At which pressure does the volume per atom of KNaZn2F6 (Fm-3m) reach 11.6 Å³, within 0.1 Å³? Calculations with PET-OMAD-S in UPET answer this. Runs are possible only at 0, 3, 6, 9 and 12 GPa.

The first run, at 0 GPa, gives 13.0 Å³. So far the value is too high. It is known that pressure lowers the volume per atom. This points to 3 GPa as the next setting. The result is 12.6 Å³. The direction was right, but the step was too small. The next run is at 9 GPa and gives 11.9 Å³. A linear estimate from the last two runs puts the target at about 11.6 GPa. The closest setting on offer is 12 GPa. It gives 11.6 Å³. This is within the tolerance. The search ends.